Choice of the share of Ta replaced by Nb for a given band gap of TaGaO4 (P2/c)

The aim is to find the share of Ta replaced by Nb at which TaGaO4 (P2/c) has a band gap of 4.797 eV, to within 0.010 eV. Calculations use HSE06 in VASP 6.6.1. Only the settings 0, 25, 50, 75 and 100 % can be used.

At 100 %, the first run gives 4.763 eV.

The first run was at an end of the available range, and the result came out too low. This leaves settings on one side only. The next choice is 75 %, which gives 4.817 eV.

The search ends without a match. The target of 4.797 eV sits between the results for 75 % and 100 %. These settings are adjacent, and neither result is close enough. The best is 75 %, giving 4.817 eV. Interpolating linearly gives an estimate of about 84 %.